### Strain along [010] under uniaxial stress needed to reach a target mean nearest-neighbour distance in Ta2WCN2 (Amm2)

We look for the strain along [010] under uniaxial stress at which the mean nearest-neighbour distance of Ta2WCN2 (Amm2) equals 2.051 Å, allowing a tolerance of 0.001 Å. The answer comes from calculations with PET-OMAD-S in UPET 0.3.1. Calculations are available only at the following settings: -3, -1.5, 0, +1.5 and +3 %.

Run one is made at 0 %. It gives 2.057 Å. Because stretching a crystal usually moves its atoms apart, a result that is too high tells us which side to search on. The next run uses -3 % and gives 2.045 Å. The last two results, joined by a straight line, reach the target at about -1.5 %. Taking the nearest available setting, -1.5 %, gives 2.051 Å. Since this lies within the tolerance, the search is finished.